To establish the biaxial strain in the (001) plane that gives Ta2WMo2 (I4mm) a strain normal to the plane of -0.69 %, within 0.10 %, a series of EAM calculations is run in LAMMPS 22 Jul 2025. Calculations are available only at -1.5, -0.75, +0.75 and +1.5 %.

Initially, a run is made at -1.5 %. It returns 1.52 %.

The value obtained so far is too high. Since a crystal that is stretched in a plane usually gets thinner across it, the next setting is -0.75 %, which gives 0.74 %.

A straight line through the two most recent results suggests the target near +0.62 %. The closest available setting is at +0.75 %, and there the value is -0.71 %.

This is within the tolerance of the target, and the search ends here.